# A wanted change in volume per atom among mercury-doped crystals

Which of 11 mercury-doped crystals has a change in volume per atom of 1.36 %, within 0.10 %? Candidates are calculated one by one with PBE in the unnamed plane-wave code.

The distance to the site's neighbours of every candidate is known from earlier calculations and listed below.

\begin{tabular}{lrrr}
\hline
candidate & crystal structure & defect & mean distance to neighbours (Å) \\
\hline
AlGaCu2O4 & P-3m1 & Hg-doped, cell of 32 atoms & 2.1820 \\
Mg2AgPd & Cmmm & Hg-doped, +1.2\% biaxial strain in the (110) plane, cell of 32 atoms & 3.1012 \\
Al2Ga3InN6 & P-4m2 & Hg-doped, cell of 48 atoms & 2.2529 \\
Zn2Al5 & C2/m & Hg-doped, cell of 35 atoms & 2.9301 \\
Ga2MoO6 & P4\_2/mnm & Hg-doped, cell of 36 atoms & 2.2341 \\
AlGa2N3 & P6\_3mc & Hg-doped, cell of 36 atoms & 2.2330 \\
AlGaIn2Sb4 & Cm & Hg-doped, cell of 32 atoms & 2.8166 \\
Ga5As4P & R3m & Hg-doped, cell of 30 atoms & 2.5920 \\
Ga4In2Sb5P & Pm & Hg-doped, cell of 24 atoms & 2.7760 \\
ScGaInSb3 & I4mm & Hg-doped, cell of 30 atoms & 3.0509 \\
Li2ZrTeO6 & R3 & Hg-doped, cell of 40 atoms & 2.1821 \\
\hline
\end{tabular}

Among mercury-doped crystals, those with a larger distance to the site's neighbours mostly have a smaller change in volume per atom, according to earlier results. The choice follows that. A first run on Hg-doped ScGaInSb3 returns a change in volume per atom of -0.44 %. To bring the value up, the next candidate has a smaller distance to the site's neighbours: Hg-doped Ga5As4P (2.5920 Å). It returns 1.32 %. This is the crystal that was looked for.